A mean nearest-neighbour distance of 2.29 Å, to within 0.05 Å, is the aim of a search among 13 crystals that contain calcium. Candidates are calculated one at a time with PET-OMat-S in UPET 0.3.1.

For every candidate, the mean atomic mass is already available, as listed below.

| candidate | structure | mean atomic mass (u) |
|---|---|---|
| CaLi3MnN3 | R-3 | 19.73 |
| CaTaTe3 | P6_3/mmc | 120.77 |
| BaCaLi2Bi2 | P-3m1 | 101.54 |
| CaLiAlF6 | P-31c | 20.89 |
| Ca2ScSbO6 | P4/mmm | 34.29 |
| Ca2HfMnBi4 | P-4m2 | 143.69 |
| BaCaZr2O6 | Fm-3m | 45.59 |
| CaMgSO | R3m | 28.11 |
| SrCaTiMnO6 | Pmmm | 32.65 |
| CaBrCl | P2/m | 51.81 |
| Ba2CaTeO6 | Fm-3m | 53.83 |
| Ca3VBiO7 | I4mm | 41.01 |
| Ca2SeS | P4/mmm | 47.80 |

For crystals that contain calcium, a higher mean atomic mass has mostly been found together with a larger mean nearest-neighbour distance. The next candidate is chosen on this basis.

1. As the first candidate, CaLiAlF6 is calculated, and its mean nearest-neighbour distance comes out as 1.91 Å.
2. This is too low, so a crystal with a higher mean atomic mass is taken next: CaBrCl, with 51.81 u. It gives 2.81 Å.
3. The last two results, joined by a straight line, suggest a mean atomic mass of about 33.95 u. Among those left, Ca2ScSbO6 (34.29 u) is closest, and it gives 2.12 Å.
4. A straight line through the last two results places the target at a mean atomic mass of about 38.61 u. Of the remaining candidates, Ca3VBiO7 comes nearest (41.01 u) and gives 2.08 Å.
5. With Ca3VBiO7, the search moves away from the target despite the rule of thumb, indicating that the mean atomic mass is not all that counts. Further candidates are considered. As the value is too low, Ca2SeS is calculated next, its mean atomic mass being higher at 47.80 u. The result is 2.92 Å.
6. Too high a value is obtained, so the search moves to a lower mean atomic mass. For BaCaZr2O6, with 45.59 u, the result is 2.27 Å.

The crystal sought is thus found after six runs.